### Crystals that contain sodium screened for a prescribed band gap

The aim is to identify which of 10 crystals that contain sodium has a band gap of 2.871 eV within 0.200 eV. Candidates are calculated one after another with PBE in the unnamed code.

The following table lists the formation energy of every candidate, as known from earlier calculations.

| candidate | structure | formation energy (eV/atom) |
|---|---|---|
| NaZn4Sb2 | R-3m | 0.012 |
| NaSrInHg | P4/nmm | -0.316 |
| Na3LiAl4O8 | C2 | -2.585 |
| NaLi3H8Cl4O4 | C2/m | -1.363 |
| Na2O | Pnma | -1.137 |
| Na4Ca2CS2 | P4/mmm | -0.254 |
| NaNbO3 | R3c | -2.507 |
| Na6ZnAl2 | C2/m | 0.099 |
| BaNaLaTeO6 | F-43m | -2.139 |
| K3Na2Br5 | I4/mmm | -1.729 |

The choice of candidates is guided by earlier results for crystals that contain sodium, in which a higher formation energy mostly goes with a smaller band gap.

1. The search starts with Na3LiAl4O8, which gives 3.802 eV.
2. This result is above the target, so a crystal with a higher formation energy is taken next: BaNaLaTeO6, whose formation energy is -2.139 eV/atom. It gives 2.799 eV.

This is within the tolerance around the target of 2.871 eV, so this crystal is the one sought. The search is ended after two runs.